The question is which pressure brings the density of states near the Fermi level of NiSb (NiAs type) to 0.469 states/eV per atom within 0.006 states/eV per atom. It is answered by runs with PBEsol in Quantum ESPRESSO 7.5. Results can be obtained at 0, 5, 10, 15 and 20 GPa only.

The first run is at 10 GPa and gives 0.442 states/eV per atom. The value is below the target. With one point the direction is unknown. A second run at 20 GPa gives 0.391 states/eV per atom.

By a straight line through the last two results, the target lies at about 4.7 GPa. The nearest setting available is 5 GPa. There the result is 0.473 states/eV per atom. This matches the target of 0.469 states/eV per atom within the tolerance. The search stops here.